For TaNbN2 (P-6m2), the thickness of a film with (11-20) faces is sought at which the density of states near the Fermi level comes to 0.51 states/eV per atom (within 0.01 states/eV per atom). The runs use LDA in Quantum ESPRESSO. Runs are possible only at the following settings: 4.4, 5.8, 7.3 and 8.8 Å.

First run: 8.8 Å, giving 0.49 states/eV per atom. An extreme setting was tried first, and its value is too low. The search therefore moves to the remaining side, starting with 5.8 Å, which yields 0.53 states/eV per atom. The runs at 5.8 Å and 8.8 Å bracket the target. A run at 7.3 Å, between them, gives 0.51 states/eV per atom. The result is close enough to 0.51 states/eV per atom, and the search is complete after three runs.

In order, the runs were as follows.

| thickness (Å) | DOS within 0.2 eV of the Fermi level (states/eV per atom) |
|---|---|
| 8.8 | 0.49 |
| 5.8 | 0.53 |
| 7.3 | 0.51 |